To find which of 12 films that contain scandium had a surface energy of 1.50 J/m² (tolerance 0.10 J/m²), I calculated the surface energy candidate by candidate using UPET 0.3.1 with PET-OMAD-S.

For each candidate, the mean nearest-neighbour distance from earlier calculations is shown in the table.

| candidate | crystal structure | film | mean nearest-neighbour distance (Å) |
|---|---|---|---|
| Sc2GeTe3Se(010) | Imm2 | 8.8 Å | 2.6954 |
| Sc3AlN4(010) | C2/m | 4.7 Å | 2.0215 |
| ScAuGe(100) | P4/nmm | 4.8 Å | 2.6747 |
| ScN(001) | rock salt | 17.9 Å | 2.2024 |
| Sc3In2N5(100) | C2/m | 18.6 Å | 2.1621 |
| ScNbC2(11-20) | R-3m | 6.3 Å | 2.0782 |
| Sc2ZnPb(110) | P4/mmm | 4.9 Å | 2.8164 |
| ScSn3(0001) | P6_3/mmc | 5.6 Å | 3.1206 |
| Sc2InN3(001) | Immm | 14.5 Å | 2.1726 |
| MgScGaO4(11-20) | R3m | 8.3 Å | 1.9355 |
| YSc2AlN4(010) | C2/m | 6.4 Å | 2.0060 |
| ScGa2InN4(11-20) | P3m1 | 8.4 Å | 1.9624 |

For films that contain scandium, a larger mean nearest-neighbour distance had mostly gone with a lower surface energy in earlier results. I chose candidates with that in mind.

The first candidate was Sc2GeTe3Se(010), and its surface energy came out as 0.36 J/m². Too low, so I moved to a smaller mean nearest-neighbour distance and tried ScN(001), whose mean nearest-neighbour distance is 2.2024 Å. The result was 1.36 J/m². Joining the last two results with a straight line gave about 2.1334 Å for the mean nearest-neighbour distance needed. I picked Sc3In2N5(100) (2.1621 Å), the nearest one left, and got 2.84 J/m². Too high, so I moved to a larger mean nearest-neighbour distance and tried Sc2InN3(001), whose mean nearest-neighbour distance is 2.1726 Å. The result was 2.72 J/m². No untried candidate had a mean nearest-neighbour distance between 2.1726 Å and 2.2024 Å, which is where the results and the search rule placed the crystal we were after. I closed the search at that point. The closest value came from ScN(001), at 1.36 J/m².